Finding the biaxial strain in the (0001) plane that gives ScSbTe2Se (R3m) a set mean nearest-neighbour distance

Question: at which biaxial strain in the (0001) plane does the mean nearest-neighbour distance of ScSbTe2Se (R3m) reach 2.8231 Å, within 0.0010 Å? Answered with LDA calculations in SIESTA. The available settings are -3, -2, -1 and 0 %, and no runs can be made at other values.

Run 1 at 0 % yields 2.8498 Å.

Current value: too high. It is known that stretching a crystal usually moves its atoms apart. This points to -2 % as the next setting, and it gives 2.8316 Å.

A straight line through the last two runs reaches the target at about -2.9 %. Nearest available setting: -3 %, giving 2.8228 Å.

This is within the tolerance, so the search ends.